# Selecting among crystals that contain niobium by mean nearest-neighbour distance

The search covers 16 crystals that contain niobium for a mean nearest-neighbour distance of 2.4582 Å ± 0.0200 Å. Each candidate is calculated separately with PBEsol in VASP.

Each candidate's mean atomic mass is known in advance:

| candidate | structure | mean atomic mass (u) |
|---|---|---|
| RbNbO3 | cubic perovskite | 45.27 |
| Nb6C5N | P-31m | 52.62 |
| TiNbCrN3 | P3m1 | 39.13 |
| NbAlCuPt | F-43m | 94.63 |
| Na3NbO8 | I-42m | 24.16 |
| NbCuAg2O4 | P-6m2 | 54.52 |
| Nb3V2N5 | I4/mmm | 45.06 |
| Nb4VN5 | I4/mmm | 49.26 |
| Ti3NbGe4 | Pmmm | 65.88 |
| Nb6GaPt | Pm-3 | 102.78 |
| Hf4Ta5NbSi6 | P3 | 117.51 |
| LuNbS4 | I-4m2 | 66.02 |
| Ta5NbC6 | Pmmm | 89.14 |
| NbNiSi2 | Pmm2 | 51.94 |
| Ta2NbCo9 | P-3m1 | 82.10 |
| Nb4CN3 | Cmmm | 53.21 |

The choice is guided by earlier results for crystals that contain niobium: where the mean atomic mass is higher, the mean nearest-neighbour distance is mostly larger as well. First run: NbNiSi2, giving 2.4112 Å. To raise the value, NbCuAg2O4 (mean atomic mass 54.52 u, so higher) is tried: 2.0381 Å. NbCuAg2O4 shifted the value the wrong way. Mean atomic mass does not account for everything here. To raise the value, NbAlCuPt (mean atomic mass 94.63 u, so higher) is tried: 2.6793 Å. A straight-line estimate gives a mean atomic mass of about 80.80 u. Of the remaining candidates, Ta2NbCo9 at 82.10 u is nearest. Result: 2.5341 Å. Estimating linearly, the target corresponds to a mean atomic mass of about 75.55 u. LuNbS4, at 66.02 u, is run next and gives 2.4486 Å. With this result inside the tolerance, this crystal is the answer. The search ends.